I looked for the pressure that gives SrTiO3 (cubic perovskite) a density of 5.18 g/cm³, allowing 0.03 g/cm³ either way. The calculations use rSCAN in VASP. The available runs cover 0, 5, 10 and 20 GPa and nothing in between.

The first run, at 0 GPa, gives 5.10 g/cm³.

With the value too low, I used what is known from physics: pressure raises the density. That pointed me to 5 GPa, and the run gave 5.23 g/cm³.

The search ends without a match. The target, 5.18 g/cm³, falls between the results for the neighbouring settings 0 GPa and 5 GPa, and neither of them is close enough. I list 5 GPa as the nearest, with 5.23 g/cm³. Interpolating linearly between the two, I would expect the target at about 3.1 GPa.